Matching a target effective electron mass within crystals that contain oxygen

We screened 13 crystals that contain oxygen for an effective electron mass of 0.22 mₑ, within 0.05 mₑ, by calculating one candidate at a time with SCAN in VASP 6.6.1. All calculations used structures previously relaxed with PBEsol. For each candidate, the band gap had been obtained in earlier calculations. These values are shown below.

| candidate | band gap (eV) |
|---|---|
| ScAlGa2O6 (Cm) | 4.0 |
| YNbO4 (P2/c) | 3.8 |
| LaYAl2O6 (I-42m) | 4.2 |
| KLaSn2O6 (P4/mmm) | 2.1 |
| SrGeCO (P3m1) | 1.1 |
| NaLiTaNbO6 (R3) | 3.6 |
| Ba2SrHf3O9 (P4/mmm) | 4.2 |
| CaAsO3 (Fm-3m) | 0.4 |
| ZnGaTlO4 (R3m) | 0.7 |
| AlBiO3 (R3c) | 3.2 |
| HfO2 (P2_1/c) | 4.5 |
| KYZr2O6 (P4/mmm) | 3.3 |
| Si3N2O3 (Cmc2_1) | 3.7 |

The selection relied on a trend observed earlier for crystals that contain oxygen: where the band gap was larger, the effective electron mass was mostly larger as well.

The calculation for LaYAl2O6, the first candidate, yielded 0.63 mₑ. This result was too high, so a crystal with a smaller band gap was taken next: AlBiO3, with 3.2 eV, gave 0.40 mₑ. A linear estimate from the last two results indicated a band gap of about 2.4 eV. The nearest remaining candidate, KLaSn2O6 (2.1 eV), yielded 0.23 mₑ. This crystal was therefore identified as the one sought, and the search ended after three runs.